Which biaxial strain in the (001) plane brings the mean nearest-neighbour distance of ScNbPb2O6 (Amm2) to 2.0205 Å, within 0.0005 Å? PBEsol calculations in GPAW 26.7.0 are made at several settings to find out. Runs are available only at -2, -1, 0, +1 and +2 %.

The search starts at 0 %, which gives 2.0215 Å. It is known that stretching a crystal usually moves its atoms apart. The value so far being too high, −1 % was chosen next and gave 2.0191 Å. No available setting meets the target of 2.0205 Å. The results for the neighbouring settings −1 % and 0 % bracket it, but both lie outside the tolerance. 0 % comes closest, at 2.0215 Å. A straight line between the two results crosses the target near −0.4 %.